The task is to find the biaxial strain in the (100) plane at which Ba2ScVN4 (P4mm) has a mean nearest-neighbour distance of 2.1608 Å, within 0.0002 Å, using PBE calculations in VASP. Here the choice is restricted: a run can be set up at -3.6, -2.4, -1.2 and 0 %, but nowhere else.

At 0 %, the starting point, the result is 2.1615 Å.

It is well established that stretching a crystal usually moves its atoms apart. Given that the current value is too high, -1.2 % is the natural next choice, and it yields 2.1609 Å.

That is within the tolerance, so the search ends after two runs.